### The thickness of a film with (010) faces at which WP2 (Cmc2_1) attains a given density of states near the Fermi level

A search was made for the thickness of a film with (010) faces at which the density of states near the Fermi level of WP2 (Cmc2_1) equals 0.249 states/eV per atom to within 0.010 states/eV per atom, using r2SCAN as implemented in the unnamed code. Calculations are available only at 5.6, 11.1, 16.7 and 22.3 Å, so the search is confined to these settings.

At 11.1 Å, the initial run yields 0.320 states/eV per atom.

The value is too high, but the direction of the required change is not yet known. A calculation at 22.3 Å gives 0.248 states/eV per atom. This lies within the tolerance, and the search ended there.